At which isotropic strain does the pressure of InAs (zinc blende) come to 1.8 GPa, within 0.4 GPa? The search answers this with LDA calculations in the unnamed plane-wave code. Calculations are available only at -3, -2, -1.5, -1, -0.5, +0.5, +1, +1.5, +2, +2.5 and +3 %.

At -3 %, the first run gives 6.8 GPa. A result that is too high calls for a change of setting. The change is chosen because compressing the lattice raises the pressure. -1.5 % is taken next. It yields 3.0 GPa.

The last two runs define a straight line. It meets the target at about -1.03 %. The next run is at -1 %, the nearest available setting, and gives 1.9 GPa. The target of 1.8 GPa is reached within the tolerance. The search ends after three runs.